Target: a minimum direct gap of 3.0 eV, within 0.1 eV. The candidates are 12 films with (010) faces. Their minimum direct gap is calculated one by one with PBEsol in the unnamed plane-wave code.

For each candidate, the mean nearest-neighbour distance is known from previous calculations. The table collects these values.

| candidate | crystal structure | film | mean nearest-neighbour distance (Å) |
|---|---|---|---|
| KClO3(010) | P2_1/m | 11.2 Å | 1.74 |
| GeSn2N4(010) | P2_1/m | 6.6 Å | 1.89 |
| Ga5SbAs4(010) | Cm | 8.1 Å | 2.46 |
| Al2SiGeO7(010) | Cm | 11.8 Å | 1.71 |
| Zn2SiO4(010) | Pbam | 9.4 Å | 1.83 |
| VTlO3(010) | Pbcm | 5.5 Å | 1.85 |
| AlGa2In2P5(010) | Cm | 4.0 Å | 2.33 |
| Zn4CdTeSe4(010) | Imm2 | 6.2 Å | 2.45 |
| Cu2SiSe3(010) | Cc | 17.4 Å | 2.31 |
| SiGeO4(010) | Cmmm | 9.2 Å | 1.80 |
| Al2GaAsP2(010) | Imm2 | 3.9 Å | 2.31 |
| Cd2Ag3BiO6(010) | C2/m | 5.1 Å | 2.07 |

The candidates are films with (010) faces. For such films with (010) faces, earlier results link a larger mean nearest-neighbour distance with a smaller minimum direct gap in most cases. The choice relies on this link.

SiGeO4(010) is calculated first. Its minimum direct gap is 2.1 eV.

Too low. The next pick is Al2SiGeO7(010), whose mean nearest-neighbour distance is smaller, at 1.71 Å. The result is 3.0 eV.

That is the crystal looked for. No further candidates are needed.